**Choice of the share of Ge replaced by Si for a prescribed Debye temperature of BaAlGeH (P3m1)**

The target is a Debye temperature of 347.4 K ± 3.0 K for BaAlGeH (P3m1). The share of Ge replaced by Si is varied and each setting is evaluated with PET-OMAD-S in UPET 0.3.1. Calculations are available only at the following settings: 0, 33.3, 66.7 and 100 %.

At 33.3 %, the initial calculation yields 339.4 K. The result is below the target. A single run does not indicate the direction, so 100 % is tested next, giving 367.5 K.

Taking the last two results as linear gives about 52 % for the target. The nearest available setting is 66.7 %, with 353.3 K. The target of 347.4 K falls between the results of the adjacent settings 33.3 % and 66.7 %, and neither result lies within the tolerance, so no setting qualifies. The best available is 66.7 %, giving 353.3 K. Interpolating linearly gives an estimate of about 53 %.